Which of 9 point defects in crystals that contain germanium has a maximum gap near the Fermi level of 1.86 eV, within 0.07 eV? To find out, the maximum gap near the Fermi level is calculated with PBEsol in VASP for one candidate at a time. Each candidate has a change in volume per atom known from earlier calculations. These values appear in the following table.

| candidate | crystal structure | defect | change in volume (%) |
|---|---|---|---|
| SiGe2SnO8 | C2/m | 4.17% Cl | 5.899 |
| Ga2In2GeO8 | Cm | Al-doped, cell of 26 atoms | -1.422 |
| Si9Ge | I-4 | B-doped, cell of 30 atoms | -3.131 |
| HfSiGe2O8 | Cmmm | 6.25% N | 0.712 |
| HfGe2SnO8 | I-4 | 6.25% F | 3.223 |
| GeN2 | Pa-3 | Ga-doped, cell of 24 atoms | 0.860 |
| Si3Ge5Sn2 | C2 | 20% C | -12.067 |
| MgGeO3 | C2/m | 25% In | 4.744 |
| Si15Ge | Amm2 | P-doped, cell of 32 atoms | -0.796 |

Among point defects in crystals that contain germanium, a larger change in volume per atom has mostly gone together with a larger maximum gap near the Fermi level in earlier results, and the search makes use of this. The search starts with P-doped Si15Ge. Its maximum gap near the Fermi level is 0.29 eV. Being too low, the value points to a larger change in volume per atom. Accordingly, MgGeO3 with 25% In (4.744 %) is calculated next, giving 2.41 eV. The linear estimate from the last two results is a change in volume per atom of about 3.307 %. Closest to this among those left is HfGe2SnO8 with 6.25% F at 3.223 %, giving 1.92 eV. The calculation for HfGe2SnO8 with 6.25% F gives 1.92 eV, which meets the target. In all, three runs were needed.